This search looks for a crystal with a band gap of 4.72 eV, within 0.30 eV, among 11 crystals with the rock-salt structure. Each candidate is calculated separately with GLLB-SC as implemented in GPAW 26.7.0. Before these calculations, all structures were relaxed with PBE. The following table lists the mean atomic mass, already known, for each candidate.

```
candidate  mean atomic mass (u)
KH                        20.05
NaCl                      29.22
MgTe                      75.95
LiF                       12.97
MgS                       28.18
LiH                        3.97
SrS                       59.84
BaSe                     108.15
PbTe                     167.40
NaH                       12.00
AgI                      117.39
```

Among crystals with the rock-salt structure, a higher mean atomic mass has in earlier results mostly gone with a smaller band gap, and the choice is made accordingly.

Starting with AgI, the calculated band gap is 1.29 eV. As the result lies below the target, MgTe is chosen next for its lower mean atomic mass of 75.95 u. It yields 1.80 eV. The result is too low. The next candidate therefore has a lower mean atomic mass: NaCl, at 29.22 u, which gives 9.41 eV. A straight line through the last two results places the target at a mean atomic mass of about 58.02 u. Of the remaining candidates, SrS comes closest, at 59.84 u, and gives 5.03 eV. The search ends without a match. Given the results so far and the rule that guided the search, the wanted crystal should have a mean atomic mass between 59.84 u and 75.95 u, yet none of the untried candidates falls in that interval. The closest result was that of SrS, at 5.03 eV.